**Which biaxial strain in the (110) plane gives GeO2 (rutile) the volume per atom we want?**

For GeO2 (rutile), the aim is a volume per atom of 9.971 Å³, within 0.020 Å³. The question is what biaxial strain in the (110) plane gets there, and MACE-MPA-0 calculations in MACE answer it. Here the choice is restricted: a run can be set up at 0, +0.75, +1.5 and +2.25 %, but nowhere else.

Starting at 0 %, the calculation gives 9.728 Å³. The result so far is too low, and physics points the way: stretching a crystal usually gives it more volume. Moving accordingly to +0.75 % gives 9.852 Å³. By a linear estimate from the last two runs, the target lies near +1.47 %. The run at +1.5 %, the nearest setting available, gives 9.976 Å³. Close enough: the search is complete.